Calculations with GPAW at the PBE level were carried out candidate by candidate to find which of 14 crystals with the half-Heusler structure has an elastic constant C44 of 64.89 GPa within 3.00 GPa.

The volume per atom of each candidate is known from earlier calculations and is listed in the following table.

```
candidate  volume per atom (Å³)
TaNiSi                    15.20
NaLiSe                    22.77
ZrPtSn                    21.86
LiAgSe                    20.50
NbRuSb                    19.66
HfPtSi                    18.99
VRuSi                     15.61
LiZnN                     10.02
TaFeSb                    17.59
LuAuSn                    24.60
VNiSi                     13.78
ZrPtSi                    19.16
TiNiSi                    14.46
LiZnAs                    17.74
```

For crystals with the half-Heusler structure, earlier results indicate that the elastic constant C44 is mostly lower where the volume per atom is larger. We use this to guide the choice.

The first candidate is TaFeSb, with a calculated elastic constant C44 of 77.50 GPa. As the result is too high, NbRuSb was taken next because of its larger volume per atom, 19.66 Å³, and it gives 65.66 GPa. With this result, the search has found the crystal it was looking for, after two runs.